Which of 10 crystals that contain nitrogen has an effective electron mass of 0.466 mₑ, within 0.020 mₑ? The effective electron mass is calculated with PBE+D3 in GPAW, one candidate at a time. The geometry of each crystal was taken from a previous relaxation with PBEsol. We begin from earlier calculations, which give the following band gap for the candidates.

| candidate | structure | band gap (eV) |
|---|---|---|
| Si3N4 | P31c | 4.7 |
| Li4GeSn3N4O4 | P1 | 2.0 |
| Ga2InN3 | Cm | 0.7 |
| Li2GeSnN2O2 | Pc | 2.4 |
| Ge3N4 | P31c | 2.2 |
| Li4Ge3SnN4O4 | P1 | 2.9 |
| Ge3N2O3 | Cmc2_1 | 1.4 |
| ZnSiN2 | P3m1 | 0.8 |
| Si3N2O3 | Cmc2_1 | 3.2 |
| Sn3N4 | P31c | 0.3 |

Among crystals that contain nitrogen, a larger band gap mostly goes with a larger effective electron mass, according to earlier results. We use this to choose the next candidate. The search starts with Ga2InN3, which gives 0.094 mₑ. Too low. A larger band gap should help, so the next candidate is Si3N2O3, with a band gap of 3.2 eV. It gives 0.595 mₑ. From a straight line through the two latest results, we expect the target near a band gap of 2.6 eV. The nearest remaining candidate is Li2GeSnN2O2, with 2.4 eV, which gives 0.344 mₑ. A straight line through the last two results puts the target at a band gap of about 2.8 eV. Among the remaining candidates, Li4Ge3SnN4O4 comes nearest, with 2.9 eV, and gives 0.379 mₑ. We can now state the result of the search. Based on what has been computed and on the rule that directed the choices, the band gap we are looking for lies between 2.9 eV and 3.2 eV. No untried candidate falls within these limits. The closest result remains that of Li4Ge3SnN4O4, at 0.379 mₑ.